Picking one of the crystals of three elements by its effective hole mass

I searched 11 crystals of three elements for one with an effective hole mass of 1.696 mₑ, allowing 0.080 mₑ either way. The effective hole mass of each candidate came from a separate LDA calculation in CP2K 2026.2. The structures were not relaxed with the same method. That step had been done with PBEsol beforehand.

Here is the band gap of each candidate, taken from earlier calculations:

| candidate | band gap (eV) |
|---|---|
| Cs3As5O9 (P31m) | 2.9 |
| Al5As4P (I-4) | 1.5 |
| AlGa5As6 (Cm) | 0.4 |
| B6P5N (P31m) | 0.9 |
| TiGeO4 (Pmn2_1) | 1.5 |
| Zr3Si3N8 (R3) | 2.4 |
| Al5InSb6 (Pm) | 1.0 |
| GaPO4 (C222_1) | 4.4 |
| SiSn3O8 (C2) | 1.0 |
| InBN2 (P-4m2) | 0.9 |
| ScInN2 (R3m) | 1.3 |

The choice is guided by earlier results for crystals of three elements: in those, a larger band gap mostly came with a larger effective hole mass.

The search begins with ScInN2. Its effective hole mass is 0.919 mₑ.

The value is too low. Going to a larger band gap leads to Al5As4P at 1.5 eV, which gives 0.252 mₑ.

The result for Al5As4P moved away from the target, against the rule of thumb, so the band gap is not all that counts. The search goes on. Since the value falls short, the next candidate is Cs3As5O9, whose band gap of 2.9 eV is larger. The result is 1.723 mₑ.

This is close enough to the target of 1.696 mₑ, so the search ends here, after three runs.